Finding the pressure that gives AlP (zinc blende) the wanted volume per atom

This search looks for the pressure that brings the volume per atom of AlP (zinc blende) to 20.420 Å³, within 0.030 Å³, using PBE in ABINIT 10.8.3. Calculations are available at 0, 1, 2 and 3 GPa and at no other settings.

Starting at 0 GPa: 20.881 Å³. Pressure lowers the volume per atom. With the current value too high, that points to 1 GPa, which gives 20.633 Å³. The last two runs give a linear estimate of about 1.9 GPa. Nearest available: 2 GPa, with 20.400 Å³. With 20.400 Å³ at 2 GPa, the search ends after three runs.